The question here is at which biaxial strain in the (0001) plane the minimum direct gap of W2TeSe3 (P3m1) reaches 0.853 eV, within 0.020 eV. Calculations with rev-vdW-DF2 in VASP are used to answer it. Calculations are available only at the following settings: 0, +1, +2 and +3 %.

We begin at +1 % and obtain 1.004 eV.

Being above the target, this result calls for a second run to find the trend. At +3 % we obtain 0.791 eV.

Following a straight line through the previous two results leads to about +2.4 %, so the next run is at +2 %. It gives 0.892 eV.

The search ends without a match. The target of 0.853 eV lies between the results for +2 % and +3 %, two neighbouring settings, yet neither is close enough. Of the two, +2 % comes nearest, with 0.892 eV. Interpolating linearly between them places the target at roughly +2.4 %.